Which value of the biaxial strain in the (001) plane brings HfTiCN (P4/mmm) to the wanted density

I wanted to find the biaxial strain in the (001) plane at which HfTiCN (P4/mmm) has a density of 9.2 g/cm³ (tolerance 0.1 g/cm³), so I ran UPET with PET-MAD-S 1.6 at several settings. I can't choose the setting freely. The runs can be done at -2, -1, 0, +1 and +2 % and at no other values.

At 0 %, the first result was 9.5 g/cm³.

The value so far was too high. Since stretching a crystal usually lowers its density, I knew which side to go to, and the next run at +2 % gave 9.2 g/cm³.

This meets the target of 9.2 g/cm³ within the tolerance, and I ended the search after two runs.